For CdF2 (fluorite), the pressure is varied until the density is 6.59 g/cm³ within 0.03 g/cm³. All runs use PBEsol in Quantum ESPRESSO. The settings open to calculation are 0, 4, 8 and 12 GPa, and no others.

First run at 0 GPa: 6.37 g/cm³. The current value is too low. It is known that pressure raises the density. The next setting is therefore 4 GPa, giving 6.59 g/cm³. That is close enough to the target, so the search stops here.